Finding the right biaxial strain in the (0001) plane for a chosen maximum zone-centre phonon frequency without LO shift in GeS (R3m)

We want the biaxial strain in the (0001) plane at which GeS (R3m) has a maximum zone-centre phonon frequency without LO shift of 227.00 cm⁻¹, to within 3.00 cm⁻¹, and we find it with rev-vdW-DF2 calculations in Quantum ESPRESSO 7.5. Only -3, -2, -1 and 0 % are available as settings for the runs.

To begin with, a run at -3 % gives 232.95 cm⁻¹.

The opening run sat at one end of the range of settings, and its value was too high. With only one direction left to explore, we move to -2 %, which produces 216.84 cm⁻¹.

Neither -3 % nor -2 % works. These neighbouring settings give results on either side of the target of 227.00 cm⁻¹, but both fall outside the tolerance. The best we can do is -3 %, which gives 232.95 cm⁻¹, while a straight line between the two results crosses the target at about -2.6 %.